For MgO (P6_3/mmc), we search for the biaxial strain in the (11-20) plane that gives a volume per atom of 11.25 Å³ within 0.01 Å³. The calculations use PBE in VASP 6.6.1. The available settings are -2.4, -1.6, -0.8 and 0 %, and no others.

The first run, at 0 %, gives 11.33 Å³. So far the result is too high, and stretching a crystal usually gives it more volume. The search therefore continues with -1.6 % and obtains 11.17 Å³. From a linear estimate through the last two runs, the target lies at about -0.80 %. The closest setting we can use is -0.8 %, which gives 11.25 Å³. The result meets the target within the tolerance, and the search stops after three runs.